Finding a crystal with a given density of states near the Fermi level among films that contain iron

Which of 14 films that contain iron has a density of states near the Fermi level of 1.02 states/eV per atom, within 0.03 states/eV per atom? The density of states near the Fermi level is calculated for one candidate at a time, with PBE in VASP 6.6.1.

Earlier calculations provide the mean nearest-neighbour distance. The table shows it for each candidate.

| candidate | crystal structure | film | mean nearest-neighbour distance (Å) |
|---|---|---|---|
| Fe2Co3Ni3(111) | – | 8 Å, Co at the surface | 2.45 |
| Fe2Ru(001) | Fmmm | 6.2 Å | 2.54 |
| FeCo2Pt3(010) | C2/m | 7.6 Å | 2.56 |
| Fe2CoRh(001) | Cmcm | 8.3 Å | 2.46 |
| Fe2Ni9Pt(0001) | P-3m1 | 12.4 Å | 2.50 |
| FeNi3(100) | Pmmn | 8.1 Å | 2.46 |
| Nb5Fe2(001) | – | 12 Å, Fe at the surface | 2.71 |
| Fe3Re(0001) | P6_3/mmc | 8.1 Å | 2.46 |
| FeNi3B2(110) | Fmm2 | 3.6 Å | 1.94 |
| FeCo2Pd(110) | P4mm | 7.5 Å | 2.44 |
| Fe5B3P2(001) | – | 7 Å, P at the surface | 2.03 |
| FeRh(110) | CsCl type | 12.8 Å | 2.57 |
| MnFeSe2(11-20) | P-3m1 | 3.8 Å | 2.51 |
| Fe2NiPt3(001) | P2/m | 13.2 Å | 2.64 |

Earlier results for films that contain iron help here. In these, the density of states near the Fermi level is mostly higher when the mean nearest-neighbour distance is larger. The calculation for Fe2Ru(001) comes first. It gives a density of states near the Fermi level of 1.42 states/eV per atom. The result is above the target. We pick a crystal with a smaller mean nearest-neighbour distance. This is FeNi3B2(110), at 1.94 Å. It gives 0.83 states/eV per atom. Below the target. The next candidate, Fe5B3P2(001), has a larger mean nearest-neighbour distance of 2.03 Å. It gives 0.69 states/eV per atom. Fe5B3P2(001) went the wrong way, against the rule of thumb. The mean nearest-neighbour distance alone does not decide the result. We continue. Being too low, the value points to a larger mean nearest-neighbour distance. Accordingly, FeCo2Pd(110) (2.44 Å) is calculated next, giving 0.98 states/eV per atom. A linear estimate from the last two results gives a mean nearest-neighbour distance of about 2.50 Å. The closest remaining candidate is Fe2Ni9Pt(0001) (2.50 Å). Its result is 1.15 states/eV per atom. Draw a straight line through the last two results. It meets the target at a mean nearest-neighbour distance of about 2.45 Å. So we try Fe2Co3Ni3(111), whose mean nearest-neighbour distance is 2.45 Å. It gives 1.01 states/eV per atom. The result meets 1.02 states/eV per atom. This is the crystal we sought, found after six runs.